At which strain along [001] under uniaxial stress does the Fermi velocity of TaNbCN (P4/mmm) reach 8.263 ×10⁵ m/s, within 0.007 ×10⁵ m/s? We answer this with PBE calculations in PySCF. We take the structures from an earlier relaxation with r2SCAN. We can run the calculations only at 0, +1.5, +3 and +4.5 %.

We start at 0 % and get 8.316 ×10⁵ m/s. We begin at the edge of the range and get a value that is too high. This leaves one direction open, so we continue with +1.5 % and obtain 8.265 ×10⁵ m/s. This meets the target of 8.263 ×10⁵ m/s within the tolerance, which ends the search after two runs.